We want the number of layers that brings the minimum direct gap of SnSeS (P3m1) to 1.942 eV, to within 0.040 eV. Calculations with HSE06@PBE in GPAW are used to find it. The geometries used here come from an earlier relaxation with r2SCAN+D3(BJ). In this workflow the setting can take the values 1, 2, 3 and 5 layers and nothing in between.

Our first setting is 1 layer. The result is 2.169 eV. The first run used the setting at one end of the available range, and its result was too high. That leaves only the settings on one side, so the workflow moves on to 3 layers, which gives 1.716 eV. The target is bracketed by the runs at 1 layer and 3 layers. A run at 2 layers, in between, gives 1.936 eV. That is close enough to 1.942 eV to fall within the tolerance, and the search stops after three runs.